**Adjusting the biaxial strain in the (001) plane to reach a wanted strain normal to the plane in BaSrTi2O6 (P4mm)**

Our target is a strain normal to the plane of 2.26 % for BaSrTi2O6 (P4mm), with a tolerance of 0.20 %. The quantity to vary is the biaxial strain in the (001) plane. Calculations are done with r2SCAN in the unnamed plane-wave code. The calculations are limited to the settings -1.6, -0.8, +0.8 and +1.6 %.

Step 1: run at +1.6 %. The value is −1.62 %. The value so far is too low. We know that a crystal that is stretched in a plane usually gets thinner across it. This tells us which side to search. The next setting is −0.8 %, and it gives 1.00 %.

From the last two points, a straight line predicts the target at roughly −1.95 %. We choose −1.6 %, which is closest. The result is 2.23 %. The tolerance is met. The search took three runs.